Task: among 12 films that contain niobium, find one whose surface energy is 1.561 J/m², within 0.070 J/m². Candidates are computed one after another. We use r2SCAN in VASP. From earlier calculations we have the following mean nearest-neighbour distances.

| candidate | crystal structure | film | mean nearest-neighbour distance (Å) |
|---|---|---|---|
| ZrTiNbN3(110) | I4mm | 6.6 Å | 2.106 |
| Nb3MoCN2(100) | I4mm | 8.7 Å | 2.116 |
| NbVO4(100) | P-42_1m | 9.4 Å | 1.902 |
| TaNb3As2P2(010) | Cm | 6.8 Å | 2.478 |
| Ba2YNbO6(110) | Fm-3m | 11.9 Å | 2.156 |
| TiNbC2(110) | P4/mmm | 8.8 Å | 2.132 |
| Ta2NbC3(001) | Cmcm | 4.4 Å | 2.143 |
| TiNbAl6(010) | C2/m | 5.7 Å | 2.684 |
| NbAlCo2(110) | P4/mmm | 7.8 Å | 2.479 |
| Zr2NbCN2(010) | Imm2 | 6.8 Å | 2.199 |
| NbAlO4(001) | C2/m | 12.3 Å | 1.859 |
| Sc2TaNbO8(001) | Immm | 6.8 Å | 1.965 |

For films that contain niobium, mean nearest-neighbour distances and surface energies mostly rise together in earlier results. So a larger mean nearest-neighbour distance points to a higher surface energy. The choice follows this rule.

The first calculation is for Sc2TaNbO8(001). It yields 0.505 J/m². The value is too low. We choose TaNb3As2P2(010), whose mean nearest-neighbour distance is larger, at 2.478 Å. It returns 2.519 J/m². The linear estimate from the last two results is a mean nearest-neighbour distance of about 2.234 Å. The closest remaining candidate is Zr2NbCN2(010), with 2.199 Å. Its result is 1.517 J/m². The result meets 1.561 J/m². So this crystal is the answer.